Selection from crystals of space group I4mm by density

For 13 crystals of space group I4mm, the aim was to find one with a density of 4.3 g/cm³, within 0.3 g/cm³. The density was obtained one candidate at a time, with PET-OMat-S in UPET 0.3.1. For each candidate, the mean atomic mass, which was known beforehand, is given in the following table.

```
candidate  mean atomic mass (u)
TiCoNiSi6                  37.1
CdRhGe3                    86.6
ZrHfZn6                    82.7
SrYCoO4                    42.8
CoNiPt                    104.2
LaScAlN3                   42.1
HfTiAg                    111.4
VW2Si3Ge3                  80.1
Ta3Nb4N7                   72.3
SrPtSi3                    73.4
CoCu3Ag                    71.5
HfRuMoN3                   69.6
NaYVO4                     32.4
```

Earlier results for crystals of space group I4mm show that those with a higher mean atomic mass mostly have a higher density, and this was used to guide the choice of candidates.

The first calculation was done for ZrHfZn6 and gave a density of 8.3 g/cm³. To bring the result down, SrYCoO4 was taken next, as its mean atomic mass of 42.8 u is lower. It gave 5.9 g/cm³. Too high a result was obtained, and the next candidate, NaYVO4, was picked for its lower mean atomic mass of 32.4 u. Its result is 4.4 g/cm³. The target of 4.3 g/cm³ is met within the tolerance, so this crystal is the one that was sought.